## Adjusting the biaxial strain in the (0001) plane to obtain a given band gap in ZrSiC2 (P3m1)

To find the biaxial strain in the (0001) plane for which the band gap of ZrSiC2 (P3m1) is 0.173 eV (within 0.010 eV), I ran a series of LDA calculations in CP2K 2026.2. I took the geometries from a prior relaxation with r2SCAN. Only -0.75, 0, +0.75 and +1.5 % can be used as settings.

I started at 0 %, which gives 0.267 eV.

The value is too high. Since one run alone does not indicate the direction, I tried −0.75 % next and obtained 0.178 eV.

That is close enough to the target of 0.173 eV, and no further runs were needed.